Candidates are calculated one after another until one has an electron affinity of 3.888 eV, within 0.100 eV. The pool holds 13 films that contain oxygen. The method is PBEsol in Quantum ESPRESSO.

Each candidate has a band gap from earlier calculations. These values are collected in the table.

```
candidate       crystal structure                     film  band gap (eV)
Y2Si2O7(010)               P2_1/c                   16.2 Å           4.24
SiGeO4(010)                P2_1/c                    6.5 Å           3.07
LiTaO3(100)                  Cmcm                    6.6 Å           4.29
Ta2O5(110)                   Cmmm                    3.7 Å           2.89
YIn2Cu3O6(010)               C2/m                    5.1 Å           0.90
Ga3InO6(100)                    –  12 Å, In at the surface           2.14
Al2CO(11-20)                  R3m                    6.5 Å           0.32
Sr2ZrHfO6(100)               I4/m                    5.7 Å           3.70
BeO(001)                 P4_2/mnm                    6.7 Å           5.31
YOF(100)                   P4/nmm                    7.6 Å           4.07
ZrSO(001)                   P2_13                    5.7 Å           2.27
SiGeN2O(010)                   Cm                    8.9 Å           1.98
MgO(110)                rock salt                   11.9 Å           2.16
```

Among films that contain oxygen, a larger band gap mostly goes with a smaller electron affinity. This rule comes from earlier results. It is used to pick the next candidate.

First, Al2CO(11-20) is calculated. It gives 4.688 eV. The target is lower. Hence YIn2Cu3O6(010) is tried, whose band gap is larger at 0.90 eV. Its value is 3.892 eV. This result meets the target of 3.888 eV. The search ends with this crystal.